The question addressed was at which strain along [0001] under uniaxial stress the volume per atom of Ta4Fe2IrOs (R-3m) attains 15.42 Å³, within 0.01 Å³. It was answered by PBE calculations performed with the unnamed code. Calculations can be performed only at the following settings: -3.6, -2.4, -1.2 and 0 %.

At -2.4 %, a value of 15.48 Å³ was obtained in the first run. A value that is too high has been obtained up to this point. Since stretching a crystal usually gives it more volume, the setting -3.6 % is selected next, and the result is 15.42 Å³. The tolerance is met, and the search is concluded with two runs in total.